Among 16 crystals of space group P-3m1, I wanted to find one with a Young's modulus of 68.3 GPa, allowing 10.0 GPa. Rather than calculating all of them, I computed the Young's modulus with PET-OMat-S in UPET for one candidate after another. The table below gives the volume per atom for each candidate, as obtained in earlier calculations.

```
candidate    volume per atom (Å³)
Al6Co2AgIr3                  13.5
Al6Co3AgIr2                  13.2
Ti3Fe6Sn2C                   12.7
Sn3SeS2                      25.9
CoPt2Si6                     15.1
MnFeSe2                      16.2
ScTiAl2O6                    10.4
Ni7IrSi4                     11.3
HfMo2N3                      10.7
ZrMoN2                       11.2
CaMg2N2                      13.4
Ba3CaMn4O12                  13.0
ZrHf2CN2                     12.1
Sr2MgS3                      24.3
HfTi2CN2                     10.6
TiAlMoC                      13.7
```

To choose among the candidates, I rely on a trend seen in earlier results for crystals of space group P-3m1: where the volume per atom is larger, the Young's modulus is mostly lower. I began with Ti3Fe6Sn2C, for which the Young's modulus comes out as 177.5 GPa. As the value is too high, I went on to MnFeSe2, whose volume per atom of 16.2 Å³ is larger. The calculation gives 117.3 GPa. Since the value exceeds the target, the next candidate should have a larger volume per atom. I chose Sr2MgS3 (24.3 Å³) and obtained 74.9 GPa. This crystal is the one sought, and three runs were enough to find it.